We looked for the biaxial strain in its plane at which the band gap of MoTeS (single layer) comes to 1.11 eV, allowing a tolerance of 0.03 eV. Each run used LDA in CP2K. Calculations are available only at the following settings: -1.5, 0, +1.5 and +3 %.

Starting from 0 %, the first result is 1.01 eV. The value is below the target. With only one point the direction is not yet known, so we tried +1.5 % next and got 0.74 eV. That moved away from the target. Going the other way, to −1.5 %, gives 1.11 eV. The search is finished: the result lies within the tolerance, reached in three runs.

For reference, here are the runs from this entry in the order in which they were done.

```
strain (%)  band gap (eV)
0                    1.01
1.5                  0.74
−1.5                 1.11
```